### Dependence of the volume per atom of SiC (R3m) on the pressure

For SiC (R3m), the pressure is varied until the calculated volume per atom equals 10.155 Å³ within 0.040 Å³. All runs use PBEsol in VASP. Calculations are available only at the settings 0, 5, 10 and 20 GPa.

Starting at 0 GPa, the calculation produces 10.351 Å³. The value so far is too high. Since pressure lowers the volume per atom, the next run used 5 GPa, which gave 10.129 Å³. The result falls within the tolerance, which ends the search after two runs.